# Finding the biaxial strain in the (001) plane at which Si4GeSnN8 (Pm) reaches a target effective hole mass

The aim is the biaxial strain in the (001) plane that brings the effective hole mass of Si4GeSnN8 (Pm) to 1.457 mₑ, within 0.010 mₑ. Calculations with PBE in GPAW answer this. Runs exist for 0, +0.8, +1.6 and +2.4 % and for no other setting.

At +1.6 %, the first run yields 1.257 mₑ. The value is too low. Since a single run gives no direction, a second run follows at +0.8 %, giving 1.325 mₑ. Continuing in the same direction to 0 % gives 1.453 mₑ, as the last step was not large enough. This meets the target within tolerance, which ends the search.